The aim is to find, among 11 crystals that contain phosphorus, a crystal whose volume per atom comes to 29.30 Å³ within 0.50 Å³. The volume per atom of one candidate at a time is calculated with SevenNet-0 in SevenNet. The table below gives the mean atomic mass of each candidate, which was already known before the search began.

```json
[
  {"candidate": "Hf2TiP2O", "structure": "I4/mmm", "mean atomic mass (u)": 80.5},
  {"candidate": "AlB2SbP2", "structure": "P3m1", "mean atomic mass (u)": 38.7},
  {"candidate": "Ga4InSb4P", "structure": "Cm", "mean atomic mass (u)": 91.2},
  {"candidate": "Mn3Cu3Sb2P", "structure": "P3m1", "mean atomic mass (u)": 70.0},
  {"candidate": "Sr2InPO6", "structure": "Fm-3m", "mean atomic mass (u)": 41.7},
  {"candidate": "Ga3InSb2AsP", "structure": "Cm", "mean atomic mass (u)": 84.2},
  {"candidate": "Al5SbAs2P2", "structure": "R3m", "mean atomic mass (u)": 46.8},
  {"candidate": "Ga2SbP", "structure": "Pmm2", "mean atomic mass (u)": 73.0},
  {"candidate": "AlGaSbP", "structure": "Pmm2", "mean atomic mass (u)": 62.4},
  {"candidate": "Zr4P4C", "structure": "I4/mmm", "mean atomic mass (u)": 55.6},
  {"candidate": "Ga3AsP2", "structure": "P3m1", "mean atomic mass (u)": 57.7}
]
```

The choice of candidates followed a trend seen in earlier results for crystals that contain phosphorus, where a higher mean atomic mass mostly comes with a larger volume per atom.

The search begins with Hf2TiP2O, and the calculation gives 16.05 Å³. The value falls short, so Ga4InSb4P is calculated next, as its mean atomic mass of 91.2 u is higher. This gives 29.19 Å³. This crystal is therefore the one the search was looking for, found after two runs.